## Searching crystals of space group Imm2 for a target maximum zone-centre phonon frequency without LO shift

Which of 14 crystals of space group Imm2 has a maximum zone-centre phonon frequency without LO shift of 758.8 cm⁻¹, within 20.0 cm⁻¹? I calculate the maximum zone-centre phonon frequency without LO shift with MACE-MPA-0 in MACE 0.3.16, one candidate at a time.

The table gives the volume per atom of each candidate, taken from earlier calculations.

| candidate | volume per atom (Å³) |
|---|---|
| Mg2Cd2SiGeO8 | 11.399 |
| Hf2SeS3 | 24.103 |
| ZrNbVN3 | 10.814 |
| ZrHfTiN3 | 11.271 |
| Al2GaAs2P | 22.531 |
| SbAsTe2Se | 28.075 |
| Co2NiCu2 | 11.319 |
| Ta3As2P | 16.805 |
| Zn2Hg2PbS5 | 25.074 |
| NbIrRu2O8 | 11.345 |
| La2Tl2Sb2O | 29.002 |
| SrZn2Si2 | 19.719 |
| YScAl2O6 | 10.090 |
| GeSn2Pb3 | 36.656 |

Earlier results for crystals of space group Imm2 show that those with a larger volume per atom mostly have a lower maximum zone-centre phonon frequency without LO shift. I used this to choose among the candidates.

Starting with SbAsTe2Se, I obtain a maximum zone-centre phonon frequency without LO shift of 152.0 cm⁻¹.

To bring the value up, I pick YScAl2O6, with a smaller volume per atom (10.090 Å³), and get 738.9 cm⁻¹.

It matches the target of 758.8 cm⁻¹, so the search ends with this crystal.